# Target volume per atom among crystals that contain aluminium

Using MACE-MPA-0 in MACE, we look through 12 crystals that contain aluminium one by one for a volume per atom of 32.743 Å³, within 0.700 Å³. We already have the mean atomic mass for all the candidates. It is given in the table below.

<table>
<tr><th>candidate</th><th>mean atomic mass (u)</th></tr>
<tr><td>Al2Cu3 (C2/m)</td><td>48.9</td></tr>
<tr><td>Al3Ga2InAs6 (P1)</td><td>65.4</td></tr>
<tr><td>Al4Ni3Cu (Cmmm)</td><td>43.4</td></tr>
<tr><td>AlIn2AuSb4 (P-4m2)</td><td>117.6</td></tr>
<tr><td>Ti3AlO6 (R3)</td><td>26.7</td></tr>
<tr><td>AlIn3P4 (R3m)</td><td>61.9</td></tr>
<tr><td>Al2InBP4 (Cm)</td><td>37.9</td></tr>
<tr><td>AlGaSbP (Pm)</td><td>62.4</td></tr>
<tr><td>AlIn3Sb2P2 (Cmm2)</td><td>84.6</td></tr>
<tr><td>Al2Ga2PN3 (Pm)</td><td>33.3</td></tr>
<tr><td>Y3Al3NiPd2 (P-6)</td><td>68.8</td></tr>
<tr><td>Al2Pt (CdI2 type)</td><td>83.0</td></tr>
</table>

For crystals that contain aluminium, previous results suggest that the volume per atom is usually larger when the mean atomic mass is higher. This steers the search.

For AlGaSbP, the first candidate, the calculated volume per atom is 24.812 Å³. This is below the target, so we move to a crystal with a higher mean atomic mass, namely AlIn3Sb2P2 (84.6 u), which gives 29.348 Å³. The value falls short of the target, which points to a higher mean atomic mass. The next candidate is AlIn2AuSb4, with 117.6 u, giving 32.856 Å³. That matches the target of 32.743 Å³, and the search stops after three runs.